Screening of crystals that contain platinum for a specified maximum atomic spin moment

Which of 15 crystals that contain platinum comes to a maximum atomic spin moment of 3.503 μB, within 0.100 μB, was determined through successive PBE calculations in the unnamed plane-wave code, one candidate per run.

The table below lists the candidates together with their density of states near the Fermi level, taken from earlier calculations.

```
candidate     structure  DOS within 0.2 eV of the Fermi level (states/eV per atom)
Fe2PdPt            Pmmm                                                       0.68
Mn3Co3Pt2          P4mm                                                       0.95
FeCoPt2           F-43m                                                       1.05
Fe2Co3Pt3           R3m                                                       1.04
CoAgPdPt           Pmmm                                                       1.19
Fe2CoPt            Immm                                                       0.95
CoNi2Pt            C2/m                                                       1.27
Co3NiPt4          Im-3m                                                       1.62
FeNi3PtIr3        P-4m2                                                       1.20
MnPt3        Cu3Au type                                                       0.82
NiPt2Ru          P4/mmm                                                       1.40
CoNi6Pt          P4/mmm                                                       1.48
CoPtSi             P3m1                                                       0.63
MnFe3CoPt3        P-4m2                                                       0.70
Mn2Pt3Ir3B2        P4mm                                                       0.49
```

Earlier results for crystals that contain platinum show that those with a higher density of states near the Fermi level mostly have a smaller maximum atomic spin moment, and this trend guided the choice.

A calculation for CoAgPdPt, the first candidate, yields 2.125 μB. Since the value falls short of the target, the next candidate is MnPt3, whose density of states near the Fermi level is lower at 0.82 states/eV per atom. Its result is 3.811 μB. The value being too high, the search turns to Mn3Co3Pt2, which has a higher density of states near the Fermi level (0.95 states/eV per atom). Its calculated value is 3.473 μB. This crystal is therefore the one that was sought, and the search ended there.